# Steering the volume per atom of BaSrZr2O6 (Amm2) with the strain along [001] under uniaxial stress

The goal is to find the strain along [001] under uniaxial stress at which the volume per atom of BaSrZr2O6 (Amm2) comes to 14.74 Å³, give or take 0.02 Å³. The tool for this is r2SCAN, run in the unnamed code. Runs were possible at a fixed set of values, namely -2.4, 0, +1.2 and +2.4 %.

The search begins at -2.4 %, which gives 14.41 Å³.
A known effect guides the next step: stretching a crystal usually gives it more volume. The value so far is too low. So the search moves to +1.2 %. That run gives 14.66 Å³.
Drawing a straight line through the last two results points to about +2.4 %. The closest setting we can use is +2.4 %. It gives 14.75 Å³.
This result is close enough to the target of 14.74 Å³. The search is over after three runs.